For LaLuS3 (Pnma), a lattice parameter a of 6.8062 Å is wanted, within 0.0300 Å. The share of La replaced by Sc that gives it is found from PBEsol calculations in GPAW. No settings other than 0, 25, 50, 75 and 100 % can be used for the runs.

First, 0 % is tried. It gives 7.2969 Å. Too high a value was returned by the first run. That run had been made at an extreme setting. For this reason the remaining candidates all lie on one side, and 50 % is taken next. The result is 7.0698 Å.

The target is approached but not reached. A run further on, at 100 %, gives 6.7890 Å. With this, the tolerance is met after three runs. No further runs are made.